The task is to find, among 13 crystals of space group P4/mmm, the one with a density of 4.022 g/cm³ within 0.500 g/cm³. Calculations with MACE-MPA-0 in MACE treat the candidates one by one.

The candidates and their known mean atomic masses are as follows.

| candidate | mean atomic mass (u) |
|---|---|
| CsNdTi2O6 | 46.9 |
| LuYN2 | 73.0 |
| TiAl2Cu | 41.3 |
| ScAlGa2O6 | 30.7 |
| HgPd | 153.5 |
| InPt5As | 166.4 |
| GaCuO2 | 41.3 |
| TiNbCN | 41.7 |
| CoPtW6 | 169.6 |
| Ba2MoGeO6 | 53.9 |
| CaHfAl2O6 | 36.9 |
| SbBrO2 | 58.4 |
| Sr3HfTi2O9 | 45.4 |

For crystals of space group P4/mmm, earlier results link a higher mean atomic mass to a higher density in most cases. The choice of the next candidate follows this trend.

The search starts with TiNbCN, whose density comes out at 6.616 g/cm³. That is too high, so the next candidate has a lower mean atomic mass: CaHfAl2O6, with a mean atomic mass of 36.9 u. It gives 6.133 g/cm³. The result exceeds the target. The search moves to a lower mean atomic mass and takes ScAlGa2O6 (30.7 u), which gives 4.226 g/cm³. With this match, the search concludes after three runs.